Using the unnamed code and PBE, we sought the strain along [001] under uniaxial stress at which the minimum direct gap of Sc3InN4 (C2/m) comes to 1.034 eV, with a tolerance of 0.004 eV. The calculations are limited to -1.5, -0.75, 0, +0.75 and +1.5 %.

First result: 1.013 eV, at -0.75 %.

This falls short of the target, but a single run cannot show the direction. At 0 %, the second run yields 0.993 eV.

A straight line through the last two runs reaches the target near -1.54 %. The nearest available setting, -1.5 %, gives 1.032 eV.

That is within tolerance, so no further run is needed. The search took three runs.